**Setting the share of S replaced by Se so that Na2S (antifluorite) has the required mean nearest-neighbour distance**

Problem: at which share of S replaced by Se does the mean nearest-neighbour distance of Na2S (antifluorite) reach 2.812 Å, to within 0.006 Å? This is answered by calculations with PET-MAD-S 1.6+D3(BJ) in UPET 0.3.1. The available settings are 0, 25, 50, 75 and 100 %. Runs cannot be performed anywhere else.

A first calculation at 0 % yields 2.791 Å. Since the first run was already at an end of the range and came out too low, all remaining settings lie on one side. 25 % is next and gives 2.810 Å. This is within the tolerance of the target, so the search ends here.